The question here is which of the 15 crystals that contain aluminium comes to an effective electron mass of 0.120 mₑ, to within 0.030 mₑ. Calculations are done one candidate at a time, with revTPSS in VASP 6.6.1. The calculations use structures previously relaxed with a different method, PBE. Earlier calculations give the following values of minimum direct gap for the candidates:

```json
[
  {"candidate": "Al2B3PN4", "structure": "Imm2", "minimum direct gap (eV)": 0.94},
  {"candidate": "Al7Sb3As4", "structure": "R3m", "minimum direct gap (eV)": 0.75},
  {"candidate": "YAl2BN4", "structure": "P3m1", "minimum direct gap (eV)": 2.05},
  {"candidate": "LaYAl2O6", "structure": "P-3m1", "minimum direct gap (eV)": 3.63},
  {"candidate": "AlGaSbAs", "structure": "R3m", "minimum direct gap (eV)": 0.46},
  {"candidate": "ScAl2InO6", "structure": "R3", "minimum direct gap (eV)": 3.45},
  {"candidate": "Al2GaBN4", "structure": "P3m1", "minimum direct gap (eV)": 3.24},
  {"candidate": "Mg3Al2N4", "structure": "C2/c", "minimum direct gap (eV)": 2.67},
  {"candidate": "YAlO3", "structure": "cubic perovskite", "minimum direct gap (eV)": 3.49},
  {"candidate": "TaAlSi2O8", "structure": "I-4m2", "minimum direct gap (eV)": 4.31},
  {"candidate": "ScAl2BN4", "structure": "P3m1", "minimum direct gap (eV)": 2.34},
  {"candidate": "Al3As2P", "structure": "P3m1", "minimum direct gap (eV)": 2.22},
  {"candidate": "YAlSi2O7", "structure": "C2/m", "minimum direct gap (eV)": 4.94},
  {"candidate": "LaAlO3", "structure": "cubic perovskite", "minimum direct gap (eV)": 3.55},
  {"candidate": "AlGaBP3", "structure": "C222_1", "minimum direct gap (eV)": 1.45}
]
```

Earlier results for crystals that contain aluminium show that those with a larger minimum direct gap mostly have a larger effective electron mass, and this guided the choice of candidates. The search begins with TaAlSi2O8, whose effective electron mass comes out at 1.253 mₑ. The value is above the target, so AlGaSbAs is chosen for its smaller minimum direct gap of 0.46 eV. Its result is 0.079 mₑ. Draw a straight line through the last two results. It reaches the target near a minimum direct gap of 0.59 eV. The closest remaining candidate is Al7Sb3As4 (0.75 eV), and it gives 0.109 mₑ. As this is close enough to the target of 0.120 mₑ, no further crystals were examined.